Let's find the strain along [010] under uniaxial stress at which the density of Si2GeSnO8 (C2) hits 3.298 g/cm³, within 0.004 g/cm³. We use VASP 6.6.1 with PBEsol for each run. The list of possible settings is short: 0, +1.2, +2.4 and +3.6 %. Nothing outside that list can be run.

At 0 %, our first calculation comes out at 3.385 g/cm³. The result is too high. It helps to recall that stretching a crystal usually lowers its density. Following that, we try +1.2 %, which gives 3.356 g/cm³. If we draw a straight line through the last two points, it hits the target near +3.6 %. So we run at +3.6 %, the closest available setting, and get 3.300 g/cm³. This result is close enough to the target of 3.298 g/cm³, which ends the search.